We're looking through 11 titanium vacancies for a defect formation energy of 4.588 eV, with a tolerance of 0.200 eV. The defect formation energy of each candidate is calculated with r2SCAN in VASP as we go.

Earlier calculations have the outward shift of the neighbours for all the candidates, listed below.

```
candidate   crystal structure                                              defect  mean outward shift of neighbours (Å)
Ti8C5                    R-3m          Ti vacancy (3-fold site), cell of 25 atoms                                  0.09
Ti5NbRu6               I4/mmm          Ti vacancy (site 1 of 3), cell of 23 atoms                                  0.01
TiO2                     Pbcn                        Ti vacancy, cell of 23 atoms                                  0.15
Hf2TiC3                 P-3m1                        Ti vacancy, cell of 23 atoms                                  0.09
Ti3NbC2                  Imm2          Ti vacancy (site 3 of 3), cell of 23 atoms                                  0.06
Ti5CN4                   C2/m  Ti vacancy (next to 1 C and 5 N), cell of 29 atoms                                  0.08
TiZn2O4                P4_322                        Ti vacancy, cell of 27 atoms                                  0.26
TiTa2NbC4                 R3m                        Ti vacancy, cell of 31 atoms                                  0.07
TiSi2                    Cmcm                        Ti vacancy, cell of 29 atoms                                 -0.09
Ti3NbAl2C2               P3m1          Ti vacancy (site 2 of 3), cell of 31 atoms                                  0.09
Zr3TiC4                 Pm-3m                        Ti vacancy, cell of 31 atoms                                  0.19
```

Going by earlier results for titanium vacancies, those whose outward shift of the neighbours is larger mostly have a defect formation energy that is higher. That steers the next pick.

First up is the Ti vacancy in Ti3NbAl2C2, at 5.888 eV. That is too high, so a crystal with a smaller outward shift of the neighbours comes next: the Ti vacancy in Ti3NbC2, with an outward shift of the neighbours of 0.06 Å. It gives 4.584 eV. So the search is over, since this crystal is the one being looked for.